At which pressure does the band gap of RbBr (rock salt) come to 5.7 eV, within 0.1 eV? Calculations with HSE06@PBE, run in GPAW 26.7.0, are used to find out. The crystal structures were relaxed beforehand with PBEsol. The settings open to calculation are limited to 0, 1.5, 3 and 4.5 GPa.

The initial calculation, at 4.5 GPa, returns 6.0 eV. With the first result too high at an end of the range, only one side of the settings was left to try. Setting 3 GPa came next and yielded 5.9 eV. The last two runs, joined by a straight line, reach the target at approximately 0.0 GPa. The next run is therefore at 0 GPa, which gives 5.5 eV. A linear estimate from the last two runs puts the target at roughly 1.5 GPa. The closest setting available is 1.5 GPa, and it gives 5.7 eV. This lies within the tolerance, so the search ends here.

Each calculation mentioned above appears in the following table, ordered as it was run.

```
pressure (GPa)  band gap (eV)
4.5                       6.0
3                         5.9
0                         5.5
1.5                       5.7
```